**Finding the strain along [100] under uniaxial stress at which Si2GeC5 (Cm) reaches a given transverse strain**

At which strain along [100] under uniaxial stress does Si2GeC5 (Cm) have a transverse strain of 0.10 %, within 0.02 %? The calculations below, done with r2SCAN in VASP 6.6.1, answer this. Runs are possible only at -2, -1, +1 and +2 %.

The first run, at −2 %, gives 0.23 %. The value so far is too high. Since a crystal that is stretched in one direction usually shrinks across it, the next run was +1 %, which gave −0.10 %.

A straight line through the last two runs reaches the target at about −0.8 %. The nearest available setting is −1 %, which gives 0.11 %. That is close enough to 0.10 %, so no further runs are needed.

The runs above, in the order they were done:

```
strain (%)  transverse strain (%)
−2                           0.23
1                           −0.10
−1                           0.11
```